### Screening of crystals that contain oxygen for a target maximum zone-centre phonon frequency without LO shift

The search covers 10 crystals that contain oxygen, with the aim of finding a maximum zone-centre phonon frequency without LO shift of 600 cm⁻¹ (tolerance 20 cm⁻¹). Candidates were calculated one after another with PET-OMat-S in UPET.

Earlier calculations give the following values of the mean nearest-neighbour distance for the candidates.

| candidate | structure | mean nearest-neighbour distance (Å) |
|---|---|---|
| BaY2PtO5 | Immm | 2.23 |
| SrAgOF | P4/nmm | 2.49 |
| SrLuFe2O5 | P4/mmm | 2.11 |
| MnGeO3 | R3c | 1.94 |
| BaMnO3 | P6_3/mmc | 2.13 |
| Ba2InPO6 | P4/mmm | 2.07 |
| ZrSiO4 | F-43m | 1.69 |
| ZrHfTaNbO8 | Cmm2 | 2.05 |
| Sr2LaFeO6 | R-3 | 2.09 |
| CuRhO2 | I4_1/amd | 2.09 |

Earlier results for crystals that contain oxygen show that those with a larger mean nearest-neighbour distance mostly have a lower maximum zone-centre phonon frequency without LO shift. This trend guided the choice of candidates.

First, ZrHfTaNbO8 was calculated. The result is 664 cm⁻¹.

Too high. Moving to a larger mean nearest-neighbour distance, the next candidate is SrLuFe2O5 (2.11 Å), which yields 590 cm⁻¹.

The result matches the target of 600 cm⁻¹ within the tolerance, so this is the crystal sought.